### Matching a target maximum zone-centre phonon frequency without LO shift across crystals that contain silicon

For 10 crystals that contain silicon, SevenNet-l3i5 calculations in SevenNet 0.13.0 determine the maximum zone-centre phonon frequency without LO shift one crystal at a time until one matches 894.15 cm⁻¹ within 30.00 cm⁻¹.

Each candidate already has a volume per atom from earlier calculations. The table collects these values.

```
candidate   structure  volume per atom (Å³)
CoSi             Pnma                  11.6
Zr2HfSiO8        P2/m                  11.8
HfTaSiC           R3m                  14.8
Mg4SiGeO8        P3m1                  11.1
LuYSi2O7         C2/c                  13.1
ZrSi        rock salt                  19.9
LaSiB12        P4/mmm                  10.3
Zr2TiWSi4          Pm                  16.1
W2MoSi6          C222                  13.6
NiPd2IrSi4         Pm                  14.3
```

For crystals that contain silicon, earlier results link a larger volume per atom to a lower maximum zone-centre phonon frequency without LO shift in most cases, and the choice of the next candidate follows this trend.

The first candidate is HfTaSiC, with a maximum zone-centre phonon frequency without LO shift of 548.58 cm⁻¹.

Since the value is too low, we move to a smaller volume per atom and calculate Zr2HfSiO8 (11.8 Å³), which yields 829.66 cm⁻¹.

A straight line through the last two results puts the target at a volume per atom of about 11.1 Å³. Among the remaining candidates, Mg4SiGeO8 comes nearest (11.1 Å³), and it gives 911.08 cm⁻¹.

This crystal reaches the target of 894.15 cm⁻¹ within the tolerance, and the search stops.